This search concerns Ti3Co3Si2Ge (P-6): which share of Co replaced by Ni gives a lattice parameter c of 3.7250 Å, within 0.0050 Å? Each run is a MACE-MPA-0 calculation in MACE 0.3.16. The settings available for the runs are 0, 33.3, 66.7 and 100 %, and no others.

First setting: 33.3 %. Result: 3.6700 Å. Since the value is too low and one run cannot tell the direction, we also run at 66.7 %. The result is 3.6985 Å.

The linear estimate from the last two runs puts the target near 98 %. We run at 100 %, the closest setting available, and get 3.7258 Å. The value lies within the tolerance of the target, so no further runs are needed.